The question addressed is which biaxial strain in the (001) plane gives BN (zinc blende) a volume per atom of 5.916 Å³ to within 0.009 Å³. The answer comes from a series of PBEsol+D3(BJ) calculations in SIESTA. Calculations are limited to a fixed set of settings, namely -0.5, 0, +0.5 and +1 %.

The initial run is made at -0.5 % and returns 5.808 Å³. The latest result is too low. The next setting is taken from the side indicated by the fact that stretching a crystal usually gives it more volume, so the search proceeds to +0.5 %, where the value is 5.899 Å³.

The direction of the last step was right but its size was too small, so +1 % is tried next and gives 5.944 Å³. Because the results for the neighbouring settings +0.5 % and +1 % bracket the target of 5.916 Å³ without either lying within the tolerance, no setting is selected. The nearer one is +0.5 %, which gives 5.899 Å³. A straight line through both results meets the target at approximately +0.69 %.

The table below lists every run described above, in the order in which it was made.

| strain (%) | volume per atom (Å³) |
|---|---|
| -0.5 | 5.808 |
| 0.5 | 5.899 |
| 1 | 5.944 |